Si3Sn3N8 (Pm): finding the share of Sn replaced by Ge that gives a chosen lattice parameter a

This section determines the share of Sn replaced by Ge at which Si3Sn3N8 (Pm) attains a lattice parameter a of 8.002 Å, with a tolerance of 0.020 Å. All runs use PET-OMAD-S in UPET. Only the settings 0, 33.3, 66.7 and 100 % can be computed.

The search starts at 33.3 %, where the value is 8.059 Å. With the value above the target, a probe at 66.7 % follows. It returns 7.962 Å. No available setting meets the target of 8.002 Å. The two neighbouring settings 33.3 % and 66.7 % give results on either side of it. Both miss the tolerance. The nearest result is that of 66.7 %, which gives 7.962 Å. Linear interpolation places the target at about 53 %.